Screening crystals that contain iodine for a given band gap

Which of 10 crystals that contain iodine has a band gap of 0.99 eV, within 0.10 eV? The band gap is calculated with WC in GPAW, one candidate at a time. The structures used here had earlier been relaxed with PBE. The known mean atomic masses of the candidates are listed below.

```
candidate     structure  mean atomic mass (u)
Ag5PS4ICl            Pm                    72
Ag10P2S8ICl3         Cm                    68
CuAgHgI4           P222                   126
LiIO3              P6_3                    36
K2GaAuI6         P4/mmm                   111
NiAgAsI             R3m                    92
K2InAuI6         P4/mmm                   115
Ag5PS4I2           Amm2                    79
CsKICl              R3m                    84
K2TlAuI6         P4/mmm                   124
```

For crystals that contain iodine, earlier results show that the band gap is mostly smaller when the mean atomic mass is higher, so the next candidate is chosen with that in mind.

1. The first calculation, for K2TlAuI6, gives 0.00 eV.
2. The value falls short, so the next candidate has a lower mean atomic mass: K2GaAuI6 (111 u), giving 0.00 eV.
3. Since the value is too low, NiAgAsI follows, with its lower mean atomic mass of 92 u. The result is 0.00 eV.
4. That lies below the target. Choosing a lower mean atomic mass leads to Ag10P2S8ICl3, at 68 u, which gives 1.14 eV.
5. Linear estimate from the last two results: a mean atomic mass of about 71 u. The closest remaining candidate is Ag5PS4ICl, at 72 u, giving 1.06 eV.

Its result matches the target of 0.99 eV within the tolerance, and the search stops after five runs.